KF (rock salt): finding the strain along [001] under uniaxial stress that gives the wanted transverse strain

Our target is a transverse strain of −0.298 % for KF (rock salt), within 0.030 %. We vary the strain along [001] under uniaxial stress and calculate each setting with r2SCAN+D3(BJ)-ATM in the unnamed code. At present the workflow accepts just the settings -2, -1, +1 and +2 %.

We begin with a run at −1 %, which gives 0.150 %. The current value is too high, and a crystal that is stretched in one direction usually shrinks across it. The next run therefore uses +1 % and returns −0.142 %. A straight line through the last two runs reaches the target at about +2.1 %. The nearest available setting is +2 %, and it gives −0.283 %. This falls within the tolerance, which completes the search in three runs.